### Biaxial strain in the (001) plane as a means of setting the density of NbMoC2 (Pmm2)

We determine the biaxial strain in the (001) plane at which the density of NbMoC2 (Pmm2) reaches 8.093 g/cm³ to within 0.010 g/cm³, using r2SCAN calculations performed with VASP 6.6.1. In the present work, only the settings -0.5, 0, +0.5 and +1 % were accessible to calculation.

The search starts at 0 % and returns 8.061 g/cm³. The value obtained so far is too low. Since stretching a crystal usually lowers its density, the next run used -0.5 %, which gave 8.115 g/cm³. The target of 8.093 g/cm³ lies between the results for -0.5 % and 0 %, which are neighbouring settings, but neither result falls within the tolerance. The closer of the two is -0.5 %, at 8.115 g/cm³. Linear interpolation between them reaches the target at approximately -0.30 %.